Search over pressure for a wanted lattice parameter c in GaInSbP (P3m1)

At which pressure does the lattice parameter c of GaInSbP (P3m1) reach 6.9095 Å, within 0.0090 Å? Answered by PBEsol calculations in VASP. Runs are possible only at 0, 1.5, 3 and 6 GPa.

Start at 0 GPa, giving 6.9594 Å.

Value too high. Because pressure usually shortens the lattice parameters, the search moves to 1.5 GPa. Result: 6.9056 Å. The target of 6.9095 Å is met within tolerance, so the search stops here.